# Finding the biaxial strain in the (0001) plane that gives SnPbTeSe (R3m) a target mean nearest-neighbour distance

At which biaxial strain in the (0001) plane does the mean nearest-neighbour distance of SnPbTeSe (R3m) come to 3.05 Å, within 0.01 Å? To answer this, PBE calculations are run in GPAW at several settings. The set of settings for which runs can be carried out is fixed to -3.6, -2.4, -1.2 and 0 %.

At 0 %, the first calculation gives 3.10 Å. A result that is too high can be corrected with a known relation, namely that stretching a crystal usually moves its atoms apart. Following it, the search continues at -1.2 %, which gives 3.08 Å. The last step helped without going far enough, so the search goes on to -2.4 %. There the result is 3.05 Å. The search is complete after three runs, because this value is within the tolerance.